The target is an electron affinity of 5.5 eV, with a tolerance of 0.1 eV, and the candidates are 12 single layers. Their electron affinity is calculated individually with rev-vdW-DF2 in VASP 6.6.1. Before these calculations, the structures were relaxed with PBE+D3(BJ). Earlier calculations provide the band gap for all candidates. These values are collected below.

\begin{tabular}{lr}
\hline
candidate & band gap (eV) \\
\hline
WMoSe4 & 1.52 \\
ZrSnS4 & 0.24 \\
GaS & 2.50 \\
MgI2 & 3.61 \\
PbO & 2.64 \\
SnS2 & 1.51 \\
WTeS & 1.33 \\
MoS2 & 1.79 \\
ZrS2 & 1.07 \\
Hf3TiS8 & 0.58 \\
PbI2 & 2.53 \\
MoSe2 & 1.56 \\
\hline
\end{tabular}

The selection relies on a trend found earlier for single layers: a larger band gap mostly accompanies a smaller electron affinity. GaS is calculated first and gives 4.0 eV. Being below the target, the result points to a crystal with a smaller band gap. For WTeS, with 1.33 eV, the calculation gives 3.7 eV. The rule of thumb fails for WTeS, whose result moved away from the target. Factors other than the band gap evidently contribute, and further candidates are examined. Being below the target, the result points to a crystal with a smaller band gap. For ZrSnS4, with 0.24 eV, the calculation gives 6.4 eV. By a linear estimate, the target corresponds to a band gap of about 0.60 eV. The candidate nearest to this, Hf3TiS8 at 0.58 eV, yields 5.8 eV. The last two results, connected by a straight line, point to a band gap of about 0.75 eV. The next candidate is therefore ZrS2, whose band gap of 1.07 eV is closest. Its result is 5.5 eV. This is the crystal that was looked for, and the search stops here.